I want to know at what biaxial strain in the (110) plane the mean nearest-neighbour distance of HgTe (zinc blende) comes to 2.855 Å, within 0.001 Å, and I determine this from r2SCAN calculations run in the unnamed plane-wave code. For this check, calculations are possible at 0, +0.5, +1 and +1.5 % only, and I cannot add intermediate settings.

My first setting was 0 %, which gives 2.847 Å. It is known that stretching a crystal usually moves its atoms apart. The value I have is too low, so I stepped to +0.5 % on the appropriate side and obtained 2.851 Å. The straight line through the last two results meets the target at about +1.00 %. At +1 %, the closest setting, the result is 2.855 Å. That meets the target within tolerance. I ended the search after three runs.